**Finding the number of layers for a target band gap in SnO (P4/nmm)**

The goal is the number of layers at which SnO (P4/nmm) has a band gap of 0.426 eV, to within 0.090 eV. Runs use PBE+D3(BJ) in GPAW 26.7.0. Only the settings 1, 2, 3 and 4 layers are available for runs.

At 1 layer, the calculation gives 3.045 eV. 2 layers is tried next and gives 0.997 eV. It was the only direction left, because the first run used an extreme setting and its value was too high. The change was in the right direction but too small. A run at 4 layers yields 0.231 eV. With the target between 2 layers and 4 layers, 3 layers is the next setting. The result is 0.445 eV. This meets the target of 0.426 eV within tolerance, and the search ends after four runs in total.